Among 10 crystals of two elements, one is sought whose effective electron mass equals 0.296 mₑ to within 0.020 mₑ. Calculations with PBE+D3 in CP2K 2026.2 are made for a single candidate at a time. The minimum direct gap of each candidate is known from earlier calculations and is listed below.

| candidate | structure | minimum direct gap (eV) |
|---|---|---|
| AlCl3 | C2/m | 5.121 |
| BN | wurtzite | 8.238 |
| LiF | rock salt | 9.229 |
| Na2O | antifluorite | 2.033 |
| PbO | Pbcm | 2.084 |
| GaN | wurtzite | 1.707 |
| MgCl2 | rutile | 4.155 |
| BaO | rock salt | 2.027 |
| Al4C3 | R-3m | 2.070 |
| BP | zinc blende | 3.452 |

For crystals of two elements, previous results indicate that the effective electron mass is mostly larger where the minimum direct gap is larger, and the search makes use of this.

1. First to be calculated is GaN, with an effective electron mass of 0.157 mₑ.
2. The result lies below the target. The next choice, PbO, has a larger minimum direct gap of 2.084 eV and gives 0.303 mₑ.

That matches the target of 0.296 mₑ to within tolerance, so this crystal is the one sought, found after two runs.